Among 11 crystals of space group Amm2, we look for a transverse speed of sound of 2.52 km/s within 0.10 km/s, computing each candidate with PET-OMat-S in UPET 0.3.1.

We take the volume per atom of each candidate from earlier calculations and collect it in the table below.

| candidate | volume per atom (Å³) |
|---|---|
| Al3GaSb4 | 30.2 |
| Nb2VCN2 | 10.5 |
| TaNb2CN2 | 11.2 |
| Cu3Ag3Sn2 | 17.2 |
| Mn2FeCo3P3 | 11.2 |
| TiTaNb2Co4 | 14.0 |
| Mg14ZnIn | 22.2 |
| Ga3InSb3As | 29.9 |
| Co2Ni2PdPt3 | 13.3 |
| ZnCdCu4Ge2Se8 | 23.2 |
| ZrNbAg2 | 18.8 |

Among crystals of space group Amm2, a larger volume per atom has mostly gone together with a lower transverse speed of sound in earlier results, and the search makes use of this.

We start with TiTaNb2Co4. The calculation gives 2.33 km/s. Since the result is too low, we go to a smaller volume per atom: TaNb2CN2, at 11.2 Å³, gives 4.44 km/s. From a linear estimate through the last two points, the target lies at a volume per atom of about 13.7 Å³. Co2Ni2PdPt3, at 13.3 Å³, comes closest and returns 2.49 km/s. With its value inside the tolerance around the target of 2.52 km/s, this crystal completes the search after three runs.